The task is to find the share of Cd replaced by Mg at which Cd3Hg2Te3S2 (Cm) has a lattice parameter c of 6.0548 Å, to within 0.0080 Å. The lattice parameter c is calculated with LDA in the unnamed code. Only the settings 0, 33.3, 66.7 and 100 % are available for the runs, so the answer has to be one of these.

We start at 0 %. The result is 6.1198 Å.

Next comes 33.3 %, which gives 6.0532 Å. It is chosen because the first run, made at the extreme setting, gave a value that was too high, so only settings on the opposite side are left to try. This meets the target of 6.0548 Å within the tolerance, and the search ends.